Among 10 crystals of space group P4/mmm, which has a formation energy of -1.225 eV/atom? We accept a deviation of 0.100 eV/atom. The formation energy comes from PBEsol calculations in VASP, one candidate at a time.

As a guide, here is the known mean atomic mass of every candidate.

```
candidate	mean atomic mass (u)
AlFe2Co	49
CsCu4S3	60
Ca6AsPN2	37
TiCu9Pt2	84
Sr2ZrHfO6	54
Ca3BN3	25
CdSiSb2	96
Ca2MnCuO6	29
Al6Co5Rh	47
Na2CaZnF6	27
```

Earlier results on crystals of space group P4/mmm show mean atomic mass and formation energy rising together in most cases. So a higher mean atomic mass points to a higher formation energy.

CdSiSb2 is tried first. Its formation energy is 0.287 eV/atom. The value is too high. Next comes CsCu4S3, whose mean atomic mass is lower, at 60 u. It gives -0.463 eV/atom. The result exceeds the target, so a lower mean atomic mass is needed. Al6Co5Rh has 47 u and gives -0.699 eV/atom. That is too high. So we take a crystal with a lower mean atomic mass: Ca2MnCuO6, at 29 u. It gives -1.863 eV/atom. With a straight line through the last two results, we expect the target near a mean atomic mass of 39 u. We take Ca6AsPN2 (37 u) and get -1.133 eV/atom. The target was -1.225 eV/atom, and this crystal meets it. We stop after five runs.